Search for the shear strain between [001] and [010] that brings the band gap of WMoO6 (Pc) to 3.35 eV, within 0.01 eV, using HSE06@PBE calculations in GPAW. Structures were relaxed beforehand with r2SCAN. Possible settings for the runs: 0, +1.2, +2.4 and +3.6 % only.

The first calculation, at 0 %, comes out at 3.40 eV. An end setting was used first and its value is too high. Only one side is left to search, and +2.4 % comes next, with 3.35 eV. This is close enough to 3.35 eV, so the search ends here, after two runs.